Tuning the mean nearest-neighbour distance of SiGeO4 (P2_12_12) by pressure

This experiment determines, with PET-OMAD-S in UPET, the pressure at which SiGeO4 (P2_12_12) has a mean nearest-neighbour distance within 0.001 Å of 1.807 Å. The protocol allows calculations at 0, 2, 4 and 8 GPa and at no intermediate or further settings.

At 8 GPa the first result is 1.791 Å. The current result is too low. It is known that pressure usually brings the atoms closer together, so the search moves to 2 GPa, where the value is 1.803 Å. On a linear estimate the target lies at about 0.0 GPa. Of the settings available, 0 GPa is nearest. It gives 1.807 Å. The result agrees with the target of 1.807 Å to within the tolerance, so the search is complete after three runs.